Using SevenNet-l3i5 in SevenNet, we look for the biaxial strain in the (001) plane that gives Al3InO6 (Cm) a mean nearest-neighbour distance of 1.8648 Å, within 0.0003 Å. Calculations are available only at the following settings: -1.6, -0.8, 0, +0.8 and +1.6 %.

The first run, at 0 %, gives 1.8713 Å. Too high, then. To learn which way the value moves, a second run is made at −1.6 %, yielding 1.8783 Å. The last two runs, joined by a straight line, point to roughly +1.49 %. At +1.6 %, the nearest available setting, the result is 1.8648 Å. That is within the tolerance, and the search stops here.